The aim here is to find the pressure at which Ba2MgI2Cl4 (I4/mmm) attains a lattice parameter a of 8.01 Å, to within 0.01 Å. The answer comes from calculations with PET-MAD-S 1.6, run in UPET. Within this study, a crystal can be computed at 0, 0.5, 1, 1.5 and 2 GPa only.

At 1.5 GPa, the starting point, the calculation returns 7.81 Å. It is well established that pressure usually shortens the lattice parameters. As the current result was too low, the setting 0.5 GPa was the sensible next choice, and it returned 7.93 Å. The two latest results, joined by a straight line, suggest about -0.17 GPa. At 0 GPa, the closest available value, the calculation gives 8.01 Å. With this result inside the tolerance, the search is complete after three runs.